### Matching a desired transverse speed of sound among crystals that contain copper

Which of 13 crystals that contain copper has a transverse speed of sound of 1.41 km/s, within 0.05 km/s? To find out, the transverse speed of sound is calculated with PET-OMat-S in UPET, one candidate at a time. Previous calculations supply the starting point here, namely the volume per atom of each candidate:

```
candidate       structure  volume per atom (Å³)
AlCuPt2              P3m1                14.515
Cu12Sn3Sb            Pmm2                14.600
AlCuIr       half-Heusler                15.330
Co3Ni2Cu3            Pmm2                11.160
FeCoNiCu             Pmm2                11.264
CuIr3          Cu3Au type                14.110
Ni2CuSn              Ama2                13.328
CuRh              WC type                13.210
CoCuAgSn             Pmmm                15.280
CoCu2Ag              R-3m                13.233
Cu3Au4PdSn4          C2/m                18.910
NbCu3Se4            I-42m                22.269
Ti2CuMo           Heusler                15.092
```

In earlier calculations on crystals that contain copper, a larger volume per atom has mostly been accompanied by a lower transverse speed of sound, which gives the search a sensible direction.

The first candidate is CuRh, and its transverse speed of sound comes out at 2.57 km/s. That is too high, so the next candidate should have a larger volume per atom: Cu3Au4PdSn4, with 18.910 Å³. It gives 1.44 km/s. This result is close enough to the target of 1.41 km/s, which makes this crystal the one sought.